We now ask which of 13 crystals with the hcp structure has a maximum zone-centre phonon frequency without LO shift of 52.4 cm⁻¹, within 6.0 cm⁻¹, calculating the maximum zone-centre phonon frequency without LO shift for one candidate at a time with SevenNet-0 in SevenNet.

The following table summarises the volume per atom for all candidates, as obtained in earlier calculations.

```
candidate  volume per atom (Å³)
Hf                         22.5
Ir                         14.6
Sc                         24.6
Fe                         10.3
Ta                         18.8
Co                         10.8
Sn                         28.0
Ru                         14.0
Nb                         19.0
Ag                         18.1
Rh                         14.3
Ti                         17.4
Al                         16.5
```

For crystals with the hcp structure, earlier results suggest that the volume per atom and the maximum zone-centre phonon frequency without LO shift tend to move in opposite directions: a larger volume per atom mostly comes with a lower maximum zone-centre phonon frequency without LO shift. This helps us choose among the candidates.

Our first choice is Ir, for which we obtain 102.6 cm⁻¹. This is too high, so a crystal with a larger volume per atom is chosen next: Ta, with a volume per atom of 18.8 Å³. It gives 97.7 cm⁻¹. Since the result is too high, Hf comes next. Its volume per atom of 22.5 Å³ is larger. The calculation gives 87.8 cm⁻¹. As the last result is too high, we pick Sc, whose volume per atom of 24.6 Å³ is larger, and find 172.7 cm⁻¹. Against the rule of thumb, the result for Sc moved away from the target, so the volume per atom alone does not settle the matter. We proceed with the next step. As the last result is too high, we pick Sn, whose volume per atom of 28.0 Å³ is larger, and find 48.7 cm⁻¹. The result lies close enough to the target of 52.4 cm⁻¹, and this crystal is therefore the one sought.